Objective: a band gap of 1.059 eV ± 0.050 eV among 12 crystals of three elements. Method: r2SCAN in GPAW, one candidate per run.

Earlier calculations give the following values of volume per atom for the candidates.

| candidate | structure | volume per atom (Å³) |
|---|---|---|
| Cu2BrCl | P3m1 | 21.12 |
| ZnCd2Se3 | I-4m2 | 26.61 |
| Sc2CuSn | F-43m | 19.91 |
| In4SbP3 | P-43m | 27.80 |
| LaRuGe3 | I4mm | 19.91 |
| NaLi5Sb2 | P3m1 | 21.44 |
| TaNbGa6 | P4/mmm | 15.65 |
| LaRu4P12 | Im-3 | 15.57 |
| ZnPbSe2 | P6_3mc | 29.78 |
| AgSbS2 | R3m | 25.75 |
| TlMo6Te8 | R-3 | 26.13 |
| CdSiAs2 | I-42d | 23.95 |

The choice of candidates follows a trend seen earlier for crystals of three elements. Where the volume per atom is larger, the band gap is mostly larger as well.

1. Cu2BrCl is calculated first and gives 0.894 eV.
2. Since the result is below target, NaLi5Sb2 is chosen for its larger volume per atom of 21.44 Å³. It gives 1.027 eV.

The value agrees with 1.059 eV within tolerance, which identifies this crystal as the one being searched for.